The density of RuAs2 (Pnnm) is calculated at several values of biaxial strain in the (001) plane with PBEsol in Quantum ESPRESSO, until it reaches 8.17 g/cm³ to within 0.01 g/cm³. The settings open to calculation are limited to 0, +0.8, +1.6 and +2.4 %.

A first run at 0 % yields 8.36 g/cm³.

At this stage the result is too high. It is known that stretching a crystal usually lowers its density, so the search moved to +0.8 %, which gave 8.26 g/cm³.

On a linear estimate from the two latest runs, the target lies near +1.52 %. The nearest setting is +1.6 %, giving 8.16 g/cm³.

That is close enough to the target of 8.17 g/cm³, and the search stops after three runs.